The ionisation energy of 13 sheets that contain hafnium is calculated one by one with r2SCAN+D3(BJ) in VASP until one comes to 5.3 eV within 0.1 eV. The table lists the band gap of every candidate, taken from earlier calculations.

```
candidate,form,band gap (eV)
HfTiSe4,2 layers,0.16
HfSn2S6,2 layers,1.37
Zr2Hf3SeS9,2 layers,1.31
HfSn2Se5S,single layer,0.74
Zr2HfSnS8,2 layers,1.26
HfSe2,3 layers,0.88
Hf2TeSe2S,single layer,0.42
ZrHf2TiSe8,2 layers,0.47
Hf3Se5S,single layer,1.06
ZrHfTeS3,single layer,0.17
ZrHf2TiS8,2 layers,0.95
Hf3SnSe2S6,2 layers,0.28
Zr3Hf2S10,single layer,1.54
```

Within sheets that contain hafnium, earlier data link a larger band gap with a higher ionisation energy in most cases. This guides the choice, and the rule is not applied beyond sheets that contain hafnium. First candidate: HfSe2, giving 5.9 eV. The next candidate, Hf2TeSe2S, has a smaller band gap of 0.42 eV and gives 5.2 eV. The search stops here, since this crystal meets the target. Total: two runs.